I looked for the strain along [001] under uniaxial stress at which NbH2 (fluorite) has a volume per atom of 7.838 Å³, within 0.006 Å³. The runs used r2SCAN in the unnamed plane-wave code. We can only run it at -2.4, -1.2, 0, +1.2 and +2.4 %.

The first run, at -2.4 %, gave 7.769 Å³.

So far the value is too low. Since stretching a crystal usually gives it more volume, the next setting should be 0 %. It gives 7.835 Å³.

This lies within the tolerance of the target. The search took two runs.